The question here is which pressure brings the lattice parameter a of CaInH2N (P-6m2) to 3.4982 Å within 0.0020 Å, and we address it with rev-vdW-DF2 in VASP 6.6.1. Only the settings 0, 1, 2 and 3 GPa were available for the calculations, and any answer must be drawn from them.

At 0 GPa, the initial run gives 3.5396 Å. The value so far was too high. Because pressure usually shortens the lattice parameters, the next run used 1 GPa, which gave 3.5234 Å. A linear estimate from the last two runs points to about 2.6 GPa, so we run at 3 GPa, the closest available setting, and obtain 3.4969 Å. This lies within the tolerance, so the search ends here.